We want to find the pressure that brings the band gap of Ge5Te3Se2 (R-3m) to 0.28 eV, within 0.01 eV. The band gap is calculated with TPSS, using VASP. Only the settings 0, 0.5, 1, 1.5 and 2 GPa can be used for the calculations.

Starting at 0 GPa, the calculation gives 0.33 eV.
The starting setting sat at the edge of what is available, and the value it produced is too high. That leaves only settings on one side. Running 1 GPa next gives 0.28 eV.
The value falls within the tolerance of the target, which completes the search in two runs.